# Finding the right effective hole mass among crystals of space group P-1

Which of these 14 crystals of space group P-1 has an effective hole mass of 1.13 mₑ, give or take 0.05 mₑ? We work through them one by one with r2SCAN runs in VASP. From earlier calculations we already know the band gap for every candidate. Here they are:

| candidate | band gap (eV) |
|---|---|
| ZrSi2GeO8 | 3.232 |
| MnCuO2 | 0.876 |
| LaYH2O4 | 4.442 |
| Si2GeSnO8 | 3.348 |
| Zr7As4O8 | 0.486 |
| TiSi2GeO8 | 2.207 |
| TiNbSbO6 | 2.567 |
| Sc6Al3GaIn2N12 | 1.763 |
| Cs3Mg3Br5Cl4 | 4.919 |
| La4LuSc3O12 | 4.365 |
| HfSi2GeO8 | 3.498 |
| LiV4BiO12 | 1.803 |
| YSc6GaN8 | 0.721 |
| LaB2BrO4 | 4.054 |

Among crystals of space group P-1, a larger band gap mostly goes with a larger effective hole mass in earlier results. We use that to guide the choice.

First candidate: Sc6Al3GaIn2N12, with an effective hole mass of 0.71 mₑ.

That falls short. Trying a larger band gap with ZrSi2GeO8 (3.232 eV) gives 1.62 mₑ.

A straight line through the last two results puts the target at a band gap of about 2.441 eV. Of those left, TiNbSbO6 (2.567 eV) is closest, and it gives 1.09 mₑ.

This one fits 1.13 mₑ within the tolerance, so the search ends here after three runs.